## Data on Sr2ZrSnO6 (I4/m): mean nearest-neighbour distance versus biaxial strain in the (100) plane

The search described below seeks the biaxial strain in the (100) plane at which Sr2ZrSnO6 (I4/m) has a mean nearest-neighbour distance of 2.202 Å, within 0.001 Å, with every run done with MACE-MPA-0 in MACE 0.3.16. Runs are available at -0.75, 0, +0.75 and +1.5 % and at no other settings, which means the setting in question can only be one of these.

The first run, at 0 %, gives 2.194 Å. It is known that stretching a crystal usually moves its atoms apart. With the current value too low, this pointed the search toward +1.5 %, and the run there gave 2.208 Å.

A linear estimate from the last two results places the target near +0.86 %. The closest setting available is +0.75 %, where the value is 2.202 Å. With 2.202 Å at +0.75 %, the target of 2.202 Å is met, after three runs in total.

For reference, the runs discussed so far are listed below in chronological order.

| strain (%) | mean nearest-neighbour distance (Å) |
|---|---|
| 0 | 2.194 |
| 1.5 | 2.208 |
| 0.75 | 2.202 |